At which biaxial strain in the (001) plane does the density of InPd5As (P4/mmm) come to 10.506 g/cm³, within 0.030 g/cm³? This is answered by PBEsol calculations carried out in Quantum ESPRESSO 7.5. The settings available for runs are limited to -3, -1.5, 0, +1.5 and +3 %.

At 0 %, a value of 10.799 g/cm³ is obtained. It is known that stretching a crystal usually lowers its density. With the current value too high, +1.5 % was therefore chosen next, and 10.649 g/cm³ was obtained. A linear estimate from the last two runs puts the target near +2.9 %. At +3 %, the closest setting available, 10.512 g/cm³ is obtained. The result at +3 %, 10.512 g/cm³, meets the target of 10.506 g/cm³. Three runs were needed in total.

For reference, the runs are tabulated below in the order of execution.

<table>
<tr><th>strain (%)</th><th>density (g/cm³)</th></tr>
<tr><td>0</td><td>10.799</td></tr>
<tr><td>1.5</td><td>10.649</td></tr>
<tr><td>3</td><td>10.512</td></tr>
</table>